**The change in volume per atom of point defects in crystals that contain tungsten and the choice of a crystal**

The search covers 12 point defects in crystals that contain tungsten, with a change in volume per atom of 1.5 %, within 0.1 %, as the aim. One candidate at a time is calculated with PBE+D3(BJ) in VASP 6.6.1. Earlier calculations supply the distance to the site's neighbours of the candidates, which the table below collects.

| candidate | crystal structure | defect | mean distance to neighbours (Å) |
|---|---|---|---|
| TaW2MoS8 | P-6m2 | N-doped, cell of 36 atoms | 2.0235 |
| W3MoSe5S3 | P3m1 | Sb-doped, cell of 36 atoms | 2.7534 |
| WSeS | P6_3mc | N-doped, cell of 24 atoms | 2.0124 |
| TaWS4 | P-6m2 | 6.25% P, +1% biaxial strain in the (0001) plane | 2.4548 |
| W2TeS3 | R3m | Ga-doped, cell of 24 atoms | 2.5784 |
| NbW2MoS8 | P-6m2 | Sb-doped, cell of 36 atoms | 2.6014 |
| NbWTe2Se2 | P3m1 | I-doped, cell of 24 atoms | 2.8121 |
| WMoSe4 | P-6m2 | 6.25% Cl | 2.5013 |
| VWS4 | P-6m2 | Cl-doped, cell of 24 atoms | 2.4238 |
| WMoSe2S2 | P-6m2 | N-doped, cell of 24 atoms | 2.0260 |
| W2SeS3 | P-6m2 | Sb-doped, cell of 36 atoms | 2.7620 |
| TaWMo2Se8 | P3m1 | Bi-doped, cell of 36 atoms | 3.0249 |

In point defects in crystals that contain tungsten, as earlier results show, the change in volume per atom mostly rises with the distance to the site's neighbours, being larger where the distance to the site's neighbours is larger, and the choice follows this. Starting with N-doped WSeS, the result is -1.1 %. This result is too low, so a crystal with a larger distance to the site's neighbours is taken next: Sb-doped W2SeS3, with a distance to the site's neighbours of 2.7620 Å. It gives 1.5 %. The result meets the target of 1.5 % within the tolerance, so this is the crystal sought.